## Searching crystals that contain chlorine for a given linear thermal expansion coefficient at 300 K

To find a crystal with a linear thermal expansion coefficient at 300 K of 25.15 ×10⁻⁶/K, within 0.90 ×10⁻⁶/K, candidates from a set of 12 crystals that contain chlorine are calculated one by one. The calculations use PET-OMAD-S in UPET. The following table collects the bulk modulus of the candidates, as found in earlier calculations.

\begin{tabular}{lr}
\hline
candidate & bulk modulus (GPa) \\
\hline
Rb3KCl4 (Pm-3m) & 17 \\
CdCl2 (Pnnm) & 35 \\
KCl (rock salt) & 18 \\
Ba2SbCl (R-3m) & 23 \\
InCl (Cmcm) & 22 \\
K4ICl3 (Pm-3m) & 16 \\
K2PtCl4 (P4/mmm) & 14 \\
PbCl2 (Pnma) & 25 \\
SrHCl (P4/nmm) & 42 \\
Na2BrCl (P4/mmm) & 23 \\
Sr4H4BrCl3 (I4mm) & 40 \\
Ca2NCl (R-3m) & 62 \\
\hline
\end{tabular}

Among crystals that contain chlorine, earlier results suggest that the linear thermal expansion coefficient at 300 K mostly falls as the bulk modulus rises. The search uses this to choose the next candidate. The search starts with K2PtCl4, whose linear thermal expansion coefficient at 300 K turns out to be 43.44 ×10⁻⁶/K. The last result is too high, so a crystal with a higher bulk modulus is next: Sr4H4BrCl3, whose bulk modulus is 40 GPa. It gives 21.79 ×10⁻⁶/K. Drawing a straight line through the last two points gives a bulk modulus of roughly 36 GPa for the target, and the nearest remaining candidate, CdCl2 (35 GPa), yields 25.02 ×10⁻⁶/K. With this result the search is complete. It took three runs in total.